Finding a target minimum direct gap among crystals of four elements

Here is how I searched the 10 crystals of four elements for one with a minimum direct gap of 1.17 eV, to within 0.05 eV. Each minimum direct gap was calculated separately with optB86b-vdW in VASP. For the structures, I took the ones previously relaxed with PBE+D3(BJ). The mean atomic mass, which did not need calculating, is given for each candidate in the table below.

| candidate | structure | mean atomic mass (u) |
|---|---|---|
| YBi2SbS6 | Cm | 82.1 |
| BiSbTe2S | R3m | 123.6 |
| Ga4Te2SeS | P3m1 | 80.6 |
| LiInI2Br2 | P2/m | 89.2 |
| BiSbTeSe2 | C2/m | 123.3 |
| PtSnSe2S2 | P2/m | 89.3 |
| MgZnSn2O4 | P4/nmm | 48.9 |
| BiSbTeSe2 | R3m | 123.3 |
| WMoSe3S | P3m1 | 91.5 |
| ZnCdSn2O4 | P4/nmm | 59.9 |

Since earlier results for crystals of four elements show that a higher mean atomic mass mostly comes with a smaller minimum direct gap, I let this guide the choice.

To begin with I took PtSnSe2S2, which gave 0.55 eV.

Since the result was below the target, I moved to ZnCdSn2O4, with a lower mean atomic mass of 59.9 u, and got 1.15 eV.

That makes this crystal the one being looked for, and the search stops here.